The task is to determine the biaxial strain in the (001) plane that brings the volume per atom of La3Si2 (P4/mbm) to 27.68 Å³, allowing a deviation of 0.04 Å³. Each run is an r2SCAN calculation in VASP 6.6.1. Consider only -2.4, -1.6, -0.8 and 0 %, since runs at any other setting are not possible here.

We begin at -2.4 % and obtain 27.37 Å³. The current result is too low. It is known that stretching a crystal usually gives it more volume. The search therefore moves to -0.8 %, which gives 27.94 Å³. The line through the two most recent results meets the target at roughly -1.53 %. Rounded to an available setting, this is -1.6 %, giving 27.66 Å³. Since this agrees with the target 27.68 Å³ within the tolerance, the search stops here.